The aim is the biaxial strain in the (11-20) plane at which Al3B2As3P2 (R3m) has a density of 3.560 g/cm³, to within 0.007 g/cm³. Calculations use PBE in VASP 6.6.1. The available settings are -3, -2, -1 and 0 %. No other setting can be run.

The first run, at −3 %, gives 3.611 g/cm³.

It is known that stretching a crystal usually lowers its density. Because the current value is too high, the next run used −2 % and obtained 3.563 g/cm³. That result is within the tolerance, and the search stops after two runs.